The task is to find, among 10 crystals of three elements, a crystal whose maximum zone-centre phonon frequency without LO shift is 347.2 cm⁻¹, allowing a deviation of 8.0 cm⁻¹. We calculate the candidates one after another with PET-MAD-S 1.6 in UPET. Before we begin, we collect the known values of mean atomic mass for all candidates in a table.

```
candidate,structure,mean atomic mass (u)
HfZnP2,R3m,76.45
Ga5Sb4P,I-4,86.66
MgCd4Te5,R3m,111.19
LuIn2Si,P4/mmm,108.17
TaW2Mo3,P4/mmm,139.41
Ti3Ru2W,P4/mmm,88.26
Ba2PtGe3,P6/mmm,114.61
BaPtSi3,I4mm,83.33
Li4AgF5,I4/mmm,23.06
Ag3SbTe4,C2/m,119.47
```

To choose among the candidates, we can draw on earlier results for crystals of three elements. In these, crystals with a higher mean atomic mass mostly have a lower maximum zone-centre phonon frequency without LO shift.

For the first run we choose MgCd4Te5, and obtain 270.8 cm⁻¹.

Because this is too low, the next run is for Ti3Ru2W, a crystal with a lower mean atomic mass (88.26 u). It yields 345.2 cm⁻¹.

This crystal therefore meets the target of 347.2 cm⁻¹, and the search is complete. It took two runs.